The maximum zone-centre phonon frequency without LO shift of SiO2 (I4_1/amd) depends on the biaxial strain in the (100) plane, and PBEsol runs in VASP are used to find where it reaches 967.08 cm⁻¹, within 2.00 cm⁻¹. Runs are available only at the following settings: 0, +1.5, +3 and +4.5 %.

The initial run is made at 0 % and gives 921.82 cm⁻¹. With the first run at an end of the range and its value too low, only one direction is left to explore. The workflow continues with +1.5 %: 938.86 cm⁻¹. Drawing a straight line through the last two results puts the target near +4.0 %. The next run uses +4.5 % and gives 966.70 cm⁻¹. The result matches the target 967.08 cm⁻¹ within the tolerance, so no further runs are needed.